**Matching a set value of maximum zone-centre phonon frequency without LO shift in a screen of crystals of space group R-3**

Among 12 crystals of space group R-3, one with a maximum zone-centre phonon frequency without LO shift of 305.42 cm⁻¹, within 20.00 cm⁻¹, was sought. The maximum zone-centre phonon frequency without LO shift was calculated for one candidate at a time with VASP 6.6.1 at the PBEsol level. The volume per atom of each candidate is known from earlier calculations and is listed below.

```json
[
  {"candidate": "Li2TaSbO6", "volume per atom (Å³)": 10.53},
  {"candidate": "LuGaO3", "volume per atom (Å³)": 11.35},
  {"candidate": "MnZnC2O6", "volume per atom (Å³)": 9.71},
  {"candidate": "Mg6WSO12", "volume per atom (Å³)": 10.14},
  {"candidate": "La2MgTiO6", "volume per atom (Å³)": 11.95},
  {"candidate": "Sr2ScTaO6", "volume per atom (Å³)": 13.01},
  {"candidate": "ScInBi2O6", "volume per atom (Å³)": 14.28},
  {"candidate": "Mg6WSeO12", "volume per atom (Å³)": 10.54},
  {"candidate": "MgTiS3", "volume per atom (Å³)": 18.69},
  {"candidate": "LiAsCl6", "volume per atom (Å³)": 22.12},
  {"candidate": "Mg6WTeO12", "volume per atom (Å³)": 10.98},
  {"candidate": "SnSiO3", "volume per atom (Å³)": 13.47}
]
```

Earlier results for crystals of space group R-3 show that those with a larger volume per atom mostly have a lower maximum zone-centre phonon frequency without LO shift. This is used to guide the choice of candidates.

1. The search was started with Li2TaSbO6. Its maximum zone-centre phonon frequency without LO shift was found to be 849.39 cm⁻¹.
2. A result above the target was obtained, so MgTiS3 was selected, having a larger volume per atom of 18.69 Å³. The calculation gave 354.83 cm⁻¹.
3. Since the last result was too high, a candidate with a larger volume per atom was taken. For LiAsCl6 (22.12 Å³), 317.73 cm⁻¹ was obtained.

The target of 305.42 cm⁻¹ is thus met within the tolerance, and the search is concluded after three runs.